## Crystals of space group C2/m screened for Debye temperature

To identify a crystal with a Debye temperature of 274.7 K (tolerance 20.0 K) among 9 crystals of space group C2/m, candidates were calculated sequentially with PET-OMat-S in UPET. Values of mean nearest-neighbour distance for each candidate, from earlier calculations, are listed below.

```
candidate,mean nearest-neighbour distance (Å)
FeAuB8,1.774
Ag4TeSe2S3,2.664
V3CN2,2.036
Ni3Sb4,2.603
Ta5MoC6,2.208
Ca2ZrPtO6,2.124
CaScGa8,2.627
NbW6,2.747
Al2Ga3InN6,2.067
```

Earlier results show that Debye temperatures of crystals of space group C2/m mostly fall as their mean nearest-neighbour distances rise. The choice of candidates follows this.

The first candidate is Ta5MoC6. Its Debye temperature comes out as 548.5 K. Since the value is above the target, Ag4TeSe2S3 is chosen next for its larger mean nearest-neighbour distance of 2.664 Å. It yields 209.2 K. Fitting a straight line to the last two points, the target corresponds to a mean nearest-neighbour distance near 2.576 Å. Ni3Sb4, at 2.603 Å, is the nearest candidate left and yields 232.8 K. Search status: closed, no match. Expected mean nearest-neighbour distance of the wanted crystal: 2.208 Å to 2.603 Å, as inferred from the completed runs and the search rule. Untried candidates in this interval: none. Closest result: Ni3Sb4, with 232.8 K.